# Screening crystals of four elements for a target effective hole mass

Calculations with LDA, performed in SIESTA 5.4.2 for one candidate at a time, are used to find which of 12 crystals of four elements has an effective hole mass of 1.0 mₑ to within 0.1 mₑ. The crystal structures used in these calculations had previously been relaxed with PBEsol. The candidates and their minimum direct gap, as known from earlier calculations, are given in the table below.

| candidate | structure | minimum direct gap (eV) |
|---|---|---|
| Ti2Pt2SiGe | R3m | 1.19 |
| Al3Ga3In2N8 | Pm | 1.61 |
| HfSnPb2O6 | P4mm | 2.54 |
| Hf2SiGeO8 | P-4m2 | 2.98 |
| Y2ScInN4 | R3m | 1.40 |
| Zn2GeSnN4 | Pc | 1.04 |
| Ba2NbAlO6 | P4/mmm | 0.75 |
| SrZrAl2O6 | P4/mmm | 2.30 |
| Ga2AgAuS4 | P222_1 | 0.51 |
| Mg2Zn4Te3S3 | P3m1 | 0.70 |
| Al3Ga2As4N | I-4m2 | 0.39 |
| Al2Ga2SiO8 | C2/m | 3.37 |

In earlier results for crystals of four elements, the crystals with a larger minimum direct gap mostly also have a larger effective hole mass. The search makes use of this.

1. The first candidate is Zn2GeSnN4, with a calculated effective hole mass of 0.4 mₑ.
2. The value is below the target. A larger minimum direct gap is therefore sought, and Al3Ga3In2N8 (1.61 eV) is calculated next, giving 0.5 mₑ.
3. This is too low, so a crystal with a larger minimum direct gap is taken next. The choice is HfSnPb2O6, with a minimum direct gap of 2.54 eV, and it gives 1.0 mₑ.

This crystal therefore meets the target of 1.0 mₑ, and the search concludes after three runs.